Which of 10 crystals of three elements has a maximum zone-centre phonon frequency without LO shift of 695.8 cm⁻¹, within 30.0 cm⁻¹? The search answers this by calculating one candidate at a time with MACE-MPA-0+D3(BJ) in MACE 0.3.16.

For each candidate, the bulk modulus is already known from previous calculations. The table collects these values.

```
candidate  structure  bulk modulus (GPa)
Ga3Te2Se          Cm                  25
Zr3Ge3N8        Imm2                 166
Al2Ge4O11        P-1                  47
Si2CO6            C2                  94
Zr3GeO8         C2/m                 188
ZnSn3O4         Pmm2                  42
Sb4Te5Se        P2/m                  36
LaLuSe3         Pnma                  61
YAlO3            R-3                 178
ZnSn3O4         Amm2                  39
```

Within crystals of three elements, the maximum zone-centre phonon frequency without LO shift is mostly higher where the bulk modulus is higher. This rule from earlier results directs the search.

Candidate 1 is Zr3GeO8, with a maximum zone-centre phonon frequency without LO shift of 754.0 cm⁻¹. The result is too high. So the search turns to a lower bulk modulus. The choice is Zr3Ge3N8, at 166 GPa. Its result is 684.2 cm⁻¹. This value is close enough to the target. No further crystal is checked.